### Search over strain along a shortest lattice vector under uniaxial stress for a specified mean nearest-neighbour distance of GeSnSe2S2 (single layer)

The aim is to find the strain along a shortest lattice vector under uniaxial stress that brings the mean nearest-neighbour distance of GeSnSe2S2 (single layer) to 2.5452 Å, within a tolerance of 0.0004 Å. The calculations are carried out with MACE-MPA-0 in MACE. Calculations could be carried out only at the following settings: -2, -1, 0, +1 and +2 %.

The first run, at +1 %, gave 2.5462 Å. The present result is too high, and because stretching a crystal usually moves its atoms apart, the appropriate side of the range is clear. The next run, at -1 %, returned 2.5420 Å. Since the results at -1 % and +1 % bracket the target, 0 % was chosen next. The result was 2.5441 Å. The target of 2.5452 Å is bracketed by the results for 0 % and +1 %, which are neighbours among the available settings. Both miss the tolerance, so no setting is accepted. The result for +1 % is the closest, at 2.5462 Å. By linear interpolation the target would be reached at about +0.5 %.